## Films with (11-20) faces: screening for a target surface energy

Which of 11 films with (11-20) faces has a surface energy of 0.55 J/m², within 0.05 J/m²? We calculate the surface energy one candidate at a time with PET-OMAD-S in UPET 0.3.1.

The candidates and their mean nearest-neighbour distances, known from earlier calculations, appear in the table.

| candidate | crystal structure | film | mean nearest-neighbour distance (Å) |
|---|---|---|---|
| Cd2TeSe(11-20) | P3m1 | 9.1 Å | 2.64 |
| BaSrAlGa3(11-20) | P3m1 | 4.4 Å | 2.75 |
| In2SbP(11-20) | R3m | 4.4 Å | 2.58 |
| MgAlGaO4(11-20) | R3m | 7.9 Å | 1.90 |
| MgCdTe2(11-20) | R3m | 9.2 Å | 2.75 |
| ZnSnN2(11-20) | P-6m2 | 7.4 Å | 2.05 |
| TaNbP2(11-20) | P-6m2 | 6.6 Å | 2.47 |
| GaAlAs2(11-20) | R3m | 10.0 Å | 2.44 |
| Ni2Ge(11-20) | P6_3/mmc | 6.0 Å | 2.38 |
| CdPbSeS(11-20) | R3m | 8.3 Å | 2.60 |
| InAuTe2(11-20) | R3m | 6.9 Å | 2.71 |

Among films with (11-20) faces, a larger mean nearest-neighbour distance mostly goes with a lower surface energy, according to earlier results. The search uses this to pick candidates.

For Cd2TeSe(11-20), the first candidate, we get 0.23 J/m². Too low. We therefore turn to TaNbP2(11-20), whose mean nearest-neighbour distance is smaller at 2.47 Å, and obtain 2.48 J/m². A linear estimate from the last two results suggests a mean nearest-neighbour distance of roughly 2.62 Å. The closest remaining candidate is CdPbSeS(11-20), with 2.60 Å, whose calculation yielded 0.36 J/m². By linear estimate from the last two results, the target lies near a mean nearest-neighbour distance of 2.59 Å. The closest remaining candidate, In2SbP(11-20) at 2.58 Å, gives 0.41 J/m². After four runs, the search stops here. The results point to a mean nearest-neighbour distance between 2.47 Å and 2.58 Å for the wanted crystal, yet no untried candidate lies in that interval. The nearest value comes from In2SbP(11-20), with 0.41 J/m².